Adjusting biaxial strain in the (001) plane to reach a chosen volume per atom for Sc2Si2O7 (C2/m)

The question is at what biaxial strain in the (001) plane the volume per atom of Sc2Si2O7 (C2/m) reaches 11.909 Å³, to within 0.020 Å³. It is answered by calculations with rigid-ion Morse in LAMMPS. For reference, the available settings are -2, -1, 0, +1 and +2 %, and no others.

First run at -2 %: 11.411 Å³. -1 % was chosen next because stretching a crystal usually gives it more volume and the last value was too low. It comes out at 11.535 Å³. Drawing a straight line through the last two points puts the target near +2.0 %. We run the nearest available setting, +2 %, and get 11.908 Å³. That is near enough to 11.909 Å³. Search finished after three runs.